Among 11 crystals of four elements, we look for one whose density comes to 4.963 g/cm³, allowing 0.100 g/cm³ either way. We calculate the density with PBE+D3(BJ) in Quantum ESPRESSO 7.5, one crystal at a time. The table below lists the mean atomic mass of each candidate, which is already known:

| candidate | structure | mean atomic mass (u) |
|---|---|---|
| Cd4Te2SeS | P3m1 | 102 |
| SiGeAs2Cl2 | C2 | 54 |
| InBi2SbS6 | R3m | 85 |
| GaAgH4O4 | P2/m | 25 |
| Ba2SnPbH8 | P4mm | 51 |
| Ga4TeSe2S | R3m | 75 |
| LiGaH4O4 | P2/m | 14 |
| GaCuSb2Se5 | P3m1 | 86 |
| CdCu2SiO4 | P-3m1 | 41 |
| GaIn3Se2S2 | P3m1 | 80 |
| CuAu2Br2Cl | P3m1 | 109 |

Let us use what is already known about crystals of four elements. For these crystals, earlier results show that a higher mean atomic mass mostly comes with a higher density, and this helps us decide which candidate to try.

First we take Cd4Te2SeS, for which the density is 5.513 g/cm³. The result is above the target. Moving to a lower mean atomic mass leads to GaCuSb2Se5, whose mean atomic mass is 86 u. The calculation gives 6.380 g/cm³. This is further from the target than before, which the rule of thumb did not predict for GaCuSb2Se5. Clearly, other things besides the mean atomic mass play a part. We keep searching. Since the value exceeds the target, the next candidate should have a lower mean atomic mass. The calculation for SiGeAs2Cl2, whose mean atomic mass is 54 u, gives 3.032 g/cm³. A linear estimate from the last two results suggests a mean atomic mass of about 72 u. Among the crystals still left, Ga4TeSe2S is nearest, at 75 u. Its result is 4.971 g/cm³. This matches the target of 4.963 g/cm³, so this crystal is the one we were looking for. The search took four runs.